At which pressure does the volume per atom of Ba2ZrTiO6 (P4/mmm) reach 13.44 Å³, within 0.05 Å³? We answer this with CHGNet 0.3.0+D3(BJ) calculations in the chgnet package. Only the settings 0, 4, 8, 12 and 16 GPa are available for runs.

The first run, at 0 GPa, gives 14.03 Å³.

It is known that pressure lowers the volume per atom. The value so far is too high, so the next run uses 4 GPa, with a result of 13.71 Å³.

A straight line through the last two runs reaches the target at about 7.4 GPa. The nearest available setting is 8 GPa, which gives 13.42 Å³.

The target is reached at 8 GPa, with 13.42 Å³. This took three runs.